The question is which of 13 films with (0001) faces has an ionisation energy within 0.100 eV of 7.811 eV. Calculations with HSE06@PBE in GPAW are made for one candidate after another. Each crystal structure had first been relaxed using PBE. For each candidate, the band gap is available from earlier calculations. The table that follows gives these values.

```json
[
  {"candidate": "Ge15As2N18(0001)", "crystal structure": "–", "film": "8 Å, As at the surface", "band gap (eV)": 2.019},
  {"candidate": "Al2O3(0001)", "crystal structure": "R-3c", "film": "8.7 Å", "band gap (eV)": 6.370},
  {"candidate": "Si15As2N18(0001)", "crystal structure": "–", "film": "7 Å, As at the surface", "band gap (eV)": 1.897},
  {"candidate": "Si3N4(0001)", "crystal structure": "P6_3/m", "film": "5.9 Å", "band gap (eV)": 3.639},
  {"candidate": "MgSnO3(0001)", "crystal structure": "R-3", "film": "19.0 Å", "band gap (eV)": 4.332},
  {"candidate": "AlN(0001)", "crystal structure": "P6_3/mmc", "film": "12.6 Å", "band gap (eV)": 4.468},
  {"candidate": "SrZnCdP2(0001)", "crystal structure": "–", "film": "15 Å, Zn at the surface", "band gap (eV)": 1.157},
  {"candidate": "AlGaO3(0001)", "crystal structure": "R-3", "film": "17.9 Å", "band gap (eV)": 5.296},
  {"candidate": "Si15P2N18(0001)", "crystal structure": "–", "film": "7 Å, P at the surface", "band gap (eV)": 2.764},
  {"candidate": "Si(0001)", "crystal structure": "P6_3/mmc", "film": "9.5 Å, H-capped", "band gap (eV)": 1.492},
  {"candidate": "La2O3(0001)", "crystal structure": "P-3m1", "film": "6.2 Å", "band gap (eV)": 5.395},
  {"candidate": "Ge15P2N18(0001)", "crystal structure": "–", "film": "8 Å, P at the surface", "band gap (eV)": 2.087},
  {"candidate": "SrMgCdP2(0001)", "crystal structure": "–", "film": "15 Å, Mg at the surface", "band gap (eV)": 1.818}
]
```

Within films with (0001) faces, earlier results show a trend. Those whose band gap is larger mostly have an ionisation energy that is higher. This trend guides which candidate is taken next. AlN(0001) is calculated first. The result is 6.155 eV. Since the result is too low, Al2O3(0001) is chosen next for its larger band gap of 6.370 eV. It yields 7.853 eV. The target was 7.811 eV, and this result lies within the tolerance. This crystal is therefore the one that was sought.